To find which of 14 films with (010) faces reaches an ionisation energy of 5.892 eV within 0.100 eV, the candidates are calculated in turn with PBEsol in VASP 6.6.1.

Earlier calculations provide the band gap for every candidate, as shown in the following table.

| candidate | crystal structure | film | band gap (eV) |
|---|---|---|---|
| Sc3AlN4(010) | P2_1/m | 7.7 Å | 0.453 |
| Y3AlO6(010) | Cm | 3.5 Å | 2.988 |
| GeSnS2(010) | Cm | 3.9 Å | 1.163 |
| ZrHfO4(010) | Pmmn | 7.2 Å | 3.520 |
| ZrHf2O6(010) | – | 8 Å, Zr at the surface | 2.057 |
| Cd4Te2SeS(010) | Cm | 11.0 Å | 1.172 |
| TaNbO5(010) | Cm | 3.8 Å | 2.748 |
| Sn2PbO3(010) | P2_1/m | 5.9 Å | 0.950 |
| Zn2SeS(010) | Pmc2_1 | 20.2 Å | 1.645 |
| AgBi2S3Br(010) | P2_1/m | 6.0 Å | 1.002 |
| ZnGeN2(010) | Pna2_1 | 9.6 Å | 1.637 |
| CsHClF(010) | Ima2 | 10.3 Å | 4.998 |
| Sc2TiSiO7(010) | Cm | 4.3 Å | 3.225 |
| K2BiSbTe4(010) | C2/m | 4.5 Å | 1.480 |

In earlier results for films with (010) faces, the ionisation energy mostly rises with the band gap, so that a larger band gap goes with a higher ionisation energy. The candidates are chosen accordingly.

The search begins with Y3AlO6(010), which gives 5.240 eV.

The last result falls short of the target, so ZrHfO4(010) is calculated next, with a larger band gap of 3.520 eV. It gives 5.898 eV.

That meets the target of 5.892 eV within the tolerance, and the search stops after two runs.